Using GPAW 26.7.0 with PBE, we screen 9 crystals of space group Pn-3m one by one for a mean nearest-neighbour distance of 2.165 Å within 0.040 Å.

Known values of mean atomic mass for all candidates are given below.

| candidate | mean atomic mass (u) |
|---|---|
| Zr2HO3 | 39 |
| Cu2Se | 69 |
| Ag2S | 83 |
| Cu2O | 48 |
| Cd3As2 | 97 |
| Hg3Bi2 | 204 |
| Cd3Bi2 | 151 |
| Cu2S | 53 |
| In2O | 82 |

The choice is guided by earlier results for crystals of space group Pn-3m: those with a higher mean atomic mass mostly have a larger mean nearest-neighbour distance. We start with In2O, whose mean nearest-neighbour distance comes out as 2.217 Å. To lower the result, the next candidate has a lower mean atomic mass: Cu2Se at 69 u, yielding 2.275 Å. The result of Cu2Se moved away from the target, against the rule of thumb, so the mean atomic mass is not all that counts. The search continues. To lower the result, the next candidate has a lower mean atomic mass: Cu2S at 53 u, yielding 2.155 Å. This crystal fulfils the requirement, and the search is complete after three runs.